Which of the silicon-doped crystals meets a target substitution energy

The aim is to find, among 16 silicon-doped crystals, one with a substitution energy of 1.306 eV, give or take 0.090 eV. Candidates are calculated one by one with PET-OMAD-S in UPET. From previous calculations, the change in volume per atom of every candidate is known. The table lists them.

| candidate | crystal structure | defect | change in volume (%) |
|---|---|---|---|
| Al3Ga2InN6 | Cm | Si-doped, cell of 24 atoms | -1.847 |
| Al4GaAsP4 | Cm | Si-doped, cell of 30 atoms | 1.079 |
| Cu2HgGeS4 | Pmn2_1 | Si-doped, cell of 32 atoms | -0.883 |
| Al2Ga4P5N | C2 | Si-doped, cell of 36 atoms | -0.553 |
| In6SbP5 | Cm | Si-doped, cell of 36 atoms | 0.373 |
| GaInSbAs | P3m1 | Si-doped, cell of 36 atoms | -0.781 |
| TiRuGe | P4/nmm | Si-doped, cell of 24 atoms | -0.530 |
| Al2Ga3SbAs4 | R3m | Si-doped, cell of 30 atoms | -0.329 |
| KAlTe2 | I4/mcm | Si-doped, −2% biaxial strain in the (001) plane, cell of 32 atoms | -0.427 |
| AlInCdO4 | R3m | Si-doped, cell of 28 atoms | -0.490 |
| Ga2Cu | P4/mmm | Si-doped, cell of 24 atoms | -0.442 |
| Cu4SbAs | P4mm | Si-doped, cell of 24 atoms | -0.928 |
| In8As5N3 | I-4m2 | Si-doped, cell of 32 atoms | -0.350 |
| Zn2Ni2SbAs | P4mm | Si-doped, cell of 24 atoms | 0.691 |
| NbAl5 | R-3c | Si-doped, cell of 36 atoms | -0.381 |
| GaSb | wurtzite | Si-doped, cell of 36 atoms | -0.187 |

In earlier results for silicon-doped crystals, a higher substitution energy mostly came with a larger change in volume per atom, so the change in volume per atom serves as a guide.

First up is Si-doped AlInCdO4, which gives 1.002 eV.

Since the value falls short, we turn to Si-doped GaSb, with a larger change in volume per atom of -0.187 %. The result is 0.698 eV.

The result for Si-doped GaSb moved away from the target, against the rule of thumb, so change in volume per atom is not all that counts. The search goes on. Since the value falls short, we turn to Si-doped In6SbP5, with a larger change in volume per atom of 0.373 %. The result is 1.324 eV.

This crystal meets the target, so the search is done.